### Search over pressure for a prescribed maximum atomic spin moment of Fe5Ni3Pt2 (P2/m)

To identify the pressure giving a maximum atomic spin moment of 2.64 μB (tolerance 0.01 μB) for Fe5Ni3Pt2 (P2/m), we performed PBEsol calculations in VASP at several settings. Runs are available at 0, 4, 8 and 12 GPa and at no other settings.

A calculation at 0 GPa gives a value of 2.67 μB.

Since the first run was made at an extreme setting and the value obtained was too high, the remaining settings all lie on one side. Of these, 4 GPa is the next, and it gives 2.64 μB.

This lies within the tolerance, and the search ends here.